# The minimum direct gap of Al2SbAs (P-4m2) as a function of biaxial strain in the (001) plane

This section determines the biaxial strain in the (001) plane at which Al2SbAs (P-4m2) attains a minimum direct gap of 1.765 eV, within 0.010 eV, using PBEsol0 calculations carried out in VASP. The crystal structures had been relaxed beforehand with PBEsol. Calculations are available at 0, +1, +2 and +3 % and at no other settings.

The first run, at +1 %, gives 1.990 eV. This is too high. Since a single run does not show in which direction to move, a second run is made at +3 %. It gives 1.771 eV. Since this falls within the tolerance, the search is complete.